We look for the share of W replaced by Mo that brings the band gap of W2SeS3 (single layer) to 1.712 eV within 0.040 eV, using GFN1-xTB in tblite 0.8.0. Runs are possible at 0, 25, 50, 75 and 100 %, and at no other setting.

The search begins at 25 %, which gives 1.887 eV. The value is too high. A single run cannot show the direction, so a second run at 50 % follows and gives 1.730 eV. That is close enough to the target 1.712 eV, and the search ends. It takes two runs in total.